## The density of BiFeO3 (R3c) as a function of pressure

The aim is to find the pressure that brings the density of BiFeO3 (R3c) to 9.18 g/cm³, to within 0.05 g/cm³. Calculations use PBE in GPAW. Runs can only be done at 0, 5, 10, 15 and 20 GPa.

We start at 0 GPa and obtain 8.10 g/cm³. The value so far is too low. Since pressure raises the density, the next run uses 5 GPa, which gives 8.48 g/cm³.

Next, a linear estimate: about 14.2 GPa. The nearest available setting is 15 GPa, and it gives 9.08 g/cm³. That moved toward the target without reaching it. Further on, 20 GPa gives 9.34 g/cm³. Since 9.18 g/cm³ falls between the results for the neighbouring settings 15 GPa and 20 GPa, and neither is within the tolerance, the search stops here. The nearer result is that of 15 GPa, 9.08 g/cm³. A straight line between the two reaches the target at roughly 16.9 GPa.

Below is every run from this study, in chronological order.

```
pressure (GPa)  density (g/cm³)
0                          8.10
5                          8.48
15                         9.08
20                         9.34
```